This record follows a search for the strain along [110] under uniaxial stress that brings the mean nearest-neighbour distance of Ba2Mn3As2O2 (I-4m2) to 2.3677 Å, within 0.0010 Å. All runs used PBEsol in the unnamed code. Calculations are available only at the following settings: -3, -2, -1 and 0 %.

The search begins with a run at 0 %. The result is 2.3743 Å. Given that the value is too high and that stretching a crystal usually moves its atoms apart, the appropriate next setting is -2 %. It yields 2.3615 Å. A straight line through the last two runs reaches the target at about -1.0 %. The nearest setting available is -1 %, which gives 2.3682 Å. Since this is within the tolerance, the search is complete.

All runs mentioned above appear in the table below, listed in the order in which they were made.

| strain (%) | mean nearest-neighbour distance (Å) |
|---|---|
| 0 | 2.3743 |
| -2 | 2.3615 |
| -1 | 2.3682 |